Which biaxial strain in the (001) plane gives Ga4As3P (I-42m) a band gap of 0.51 eV, within 0.02 eV, is determined here by calculations with PBE+SOC in GPAW. The structures used here had been relaxed beforehand with PBE. Runs could be performed at -4.5, -3, -1.5 and 0 % and at no other settings.

A first calculation at 0 % gives 0.46 eV. With the first run placed at the extreme end of the range and its result too low, the search could only move in one direction. -3 % was therefore tried next, giving 0.60 eV.

By a linear estimate from the last two runs, the target lies at about -1.1 %. At -1.5 %, the nearest setting available, the value is 0.54 eV. The search therefore ends without a match. Its closest result is 0.54 eV, obtained with -1.5 %. The target of 0.51 eV lies between the results for -1.5 % and 0 %, and a straight line through them would reach it at roughly -0.9 %.